## Pressure as a handle on the lattice parameter c of YIr2Si2 (I4/mmm)

In this exercise, the pressure is varied until the lattice parameter c of YIr2Si2 (I4/mmm) lies within 0.008 Å of 9.773 Å. The lattice parameter c is calculated with r2SCAN in the unnamed code. Keep in mind that calculations are possible at 0, 3, 6 and 9 GPa only.

Starting at 3 GPa, the result is 9.874 Å.

So far the result is too high, and it is known that pressure usually shortens the lattice parameters. The search therefore continues with 6 GPa and obtains 9.820 Å.

A straight line through the last two runs reaches the target at about 8.6 GPa. The nearest available setting is 9 GPa, which gives 9.770 Å.

The target of 9.773 Å is now met within the tolerance, and the search is complete.